At which biaxial strain in the (010) plane does the minimum direct gap of Zr2SiGeO8 (Pmmm) reach 1.564 eV, within 0.007 eV? RPBE calculations in VASP answer this. Structures come from a prior relaxation with PBEsol. No setting other than -1.5, -1, -0.5 and 0 % can be run.

Run one, at 0 %: 1.505 eV. Starting from an end of the range gave a value that was too low. All remaining settings lie on one side, and -0.5 % is next. The result is 1.569 eV.

This is within the tolerance, so the search ends. An interpolation between runs puts the setting for exactly 1.564 eV near -0.461 %.